I had 13 crystals that contain manganese and wanted one with a maximum zone-centre phonon frequency without LO shift of 679.4 cm⁻¹, give or take 20.0 cm⁻¹. Using PBE in Quantum ESPRESSO, I calculated the maximum zone-centre phonon frequency without LO shift for one candidate after another. Earlier calculations already give the mean nearest-neighbour distance of each candidate, and I have collected them in the table below.

```
candidate	mean nearest-neighbour distance (Å)
Mn3Zn2Al (P4/mmm)	2.6300
MnPbO3 (P6_3/mmc)	2.0875
MnTe (rock salt)	2.8819
BaMnO3 (P6_3/mmc)	2.1104
MnPtSb (half-Heusler)	2.6979
MnSe (rock salt)	2.6962
MnCdS2 (Pmn2_1)	2.4542
SrMnO3 (P6_3/mmc)	2.0794
MnInNi2 (Heusler)	2.6214
MnCdS2 (P-3m1)	2.6512
MnPt3 (Cu3Au type)	2.7740
MnPdSb (half-Heusler)	2.6941
NaMnF3 (cubic perovskite)	2.2695
```

Earlier results for crystals that contain manganese show that those with a larger mean nearest-neighbour distance mostly have a lower maximum zone-centre phonon frequency without LO shift, and I used this to guide my choice.

1. The search opens with MnPtSb, whose maximum zone-centre phonon frequency without LO shift turns out to be 169.3 cm⁻¹.
2. The result is below the target, so I picked SrMnO3, whose mean nearest-neighbour distance is smaller at 2.0794 Å. It gives 666.8 cm⁻¹.

So this is the crystal the search was meant to find.